One by one, 13 crystals that contain titanium are calculated with optB88-vdW in VASP 6.6.1, with the goal of finding a density of states near the Fermi level of 0.62 states/eV per atom within 0.04 states/eV per atom.

As a starting point, the following table gives the mean nearest-neighbour distance of each candidate, taken from earlier calculations.

| candidate | structure | mean nearest-neighbour distance (Å) |
|---|---|---|
| Ba2TiNbO6 | P4/mmm | 2.1929 |
| TiC | rock salt | 2.1674 |
| HfTi2N3 | I4/mmm | 2.1091 |
| ZrTiN2 | P4/mmm | 2.2176 |
| TiAl3 | Cmmm | 2.7410 |
| TiCu3 | Cu3Au type | 2.6710 |
| Ti3Pb | P6_3/mmc | 2.8952 |
| ZrTi2N3 | I4/mmm | 2.1056 |
| TiCu | P4/nmm | 2.5980 |
| TiNbSi2 | Heusler | 2.7256 |
| LaTiO3 | cubic perovskite | 2.1366 |
| Hf4TiN5 | R-3m | 2.2337 |
| TiTaW2 | Pmmm | 2.7642 |

Earlier results give a useful pointer here: among crystals that contain titanium, those with a larger mean nearest-neighbour distance tend, in most cases, to have a higher density of states near the Fermi level as well.

A first calculation on Ti3Pb yields 1.20 states/eV per atom. As the value is too high, the next candidate should have a smaller mean nearest-neighbour distance. For TiCu, with 2.5980 Å, the calculation gives 0.62 states/eV per atom. The search thus ends with this crystal, which matches the target of 0.62 states/eV per atom within the tolerance. In total it took two runs.